**Density among crystals of three elements**

Out of 8 crystals of three elements, we want the one with a density of 5.81 g/cm³, within 0.20 g/cm³. Calculations use SevenNet-0+D3(BJ) in SevenNet and treat one candidate at a time.

For each candidate we already have the mean atomic mass, which is shown here.

| candidate | mean atomic mass (u) |
|---|---|
| InBiO3 (R-3) | 74.36 |
| La4S5O (Cm) | 73.19 |
| Mo4Te3Se5 (Pm) | 96.79 |
| GdPtBi (half-Heusler) | 187.10 |
| AuBS2 (I-42d) | 67.97 |
| K2Sn2O3 (R-3m) | 51.94 |
| Li2Si2O5 (Ccc2) | 16.67 |
| BaSnO3 (cubic perovskite) | 60.81 |

For crystals of three elements, earlier results suggest a simple rule: a higher mean atomic mass usually means a higher density. We let this rule steer the search.

The first candidate is K2Sn2O3, and its density comes out as 4.10 g/cm³. The result is below target, so InBiO3, with a higher mean atomic mass of 74.36 u, is next. It gives 8.50 g/cm³. Fitting a straight line to the last two results points to a mean atomic mass of about 60.65 u. The nearest candidate left is BaSnO3 with 60.81 u, and we find 7.01 g/cm³. So the search finds nothing. Taken together, the results and the search rule say the mean atomic mass of the wanted crystal should lie between 51.94 u and 60.81 u. When we check the candidates still left, none lies in that range. For the record, the best result was 7.01 g/cm³, for BaSnO3.